Here we search for one setting. What biaxial strain in the (111) plane brings the volume per atom of BN (zinc blende) to 5.989 Å³? We accept any result within 0.010 Å³. The runs use GPAW 26.7.0 with PW91. Our choice is limited to -1, -0.5, 0, +0.5 and +1 %. Any other setting is outside what we can compute.

We start at 0 %. The result is 5.940 Å³. So far the value is too low. Since stretching a crystal usually gives it more volume, the search moves to +1 %. That run gives 6.049 Å³. A linear estimate gives about +0.45 %. We pick +0.5 %, the closest available setting. The run gives 5.994 Å³. That meets the tolerance. No further runs are needed.

The runs above are summarised below. Read the table from top to bottom to follow the order of work.

```
strain (%)	volume per atom (Å³)
0	5.940
1	6.049
0.5	5.994
```